We search 12 films that contain nitrogen for a surface energy of 2.343 J/m², allowing a deviation of 0.090 J/m². The calculations, one candidate at a time, use r2SCAN in VASP. The table below lists the mean nearest-neighbour distance of every candidate, taken from earlier calculations.

| candidate | crystal structure | film | mean nearest-neighbour distance (Å) |
|---|---|---|---|
| WN(11-20) | WC type | 7.1 Å | 2.135 |
| Al2Ga3SbAs3N3(10-10) | P31m | 5.1 Å | 2.078 |
| Sc3AlN4(010) | C2/m | 7.7 Å | 2.040 |
| Na3PN2O6(010) | Imm2 | 5.2 Å | 1.595 |
| Hf4NbC3N2(010) | Imm2 | 6.8 Å | 2.201 |
| GeSnN2(010) | Ima2 | 11.5 Å | 1.921 |
| Zr3HfNbN5(010) | Imm2 | 6.8 Å | 2.191 |
| Zr3N2(0001) | R-3c | 10.4 Å | 2.179 |
| YN(110) | rock salt | 10.3 Å | 2.281 |
| Ti2VN3(001) | I4/mmm | 12.5 Å | 2.038 |
| Zr2HfTi3N6(100) | C2/m | 14.0 Å | 2.121 |
| V2SiS2N2(11-20) | P-6m2 | 7.5 Å | 1.966 |

Earlier results for films that contain nitrogen show that those with a larger mean nearest-neighbour distance mostly have a higher surface energy, and we use this to guide the choice of candidates. The calculation for Na3PN2O6(010), our first candidate, yields 0.278 J/m². That falls short of the target, so we move to Ti2VN3(001), which has a larger mean nearest-neighbour distance of 2.038 Å. The calculation gives 1.163 J/m². The result lies below the target. Following the rule of thumb, we pick a crystal whose mean nearest-neighbour distance is larger, namely YN(110) (2.281 Å), and obtain 2.346 J/m². This crystal is therefore the one we were looking for, and the search ends here.